**Search over pressure for a target density in Ta5NbN6 (Cm)**

The task is to find the pressure at which the density of Ta5NbN6 (Cm) reaches 13.482 g/cm³, within 0.040 g/cm³, using PBE calculations in CP2K 2026.2. Only the settings 0, 5, 10 and 20 GPa were available for the runs.

The search begins at 0 GPa, with a result of 13.067 g/cm³. The value so far is too low. Since pressure raises the density, the next setting is 10 GPa, which gives 13.483 g/cm³. That result lies close enough to 13.482 g/cm³, so no further run is needed. By interpolating between the runs, the setting that gives exactly 13.482 g/cm³ comes to about 9.98 GPa.